To find the strain along [1-100] under uniaxial stress that gives BN (P6_3/mmc) a minimum direct gap of 4.75 eV (within 0.01 eV), I ran a series of HSE06@PBE calculations in GPAW. Before these calculations, the structures had been relaxed with a different method, rev-vdW-DF2. The set of settings is fixed at 0, +1.2, +2.4 and +3.6 %, and runs outside that set are not possible.

Starting at +3.6 %, the calculation gives 4.67 eV. At an end of the range, the first value was too low. There is nothing further out to try, so the search steps inward to +2.4 %, where the value is 4.75 eV. At +2.4 % the result, 4.75 eV, is close enough to 4.75 eV, so the search ends after two runs.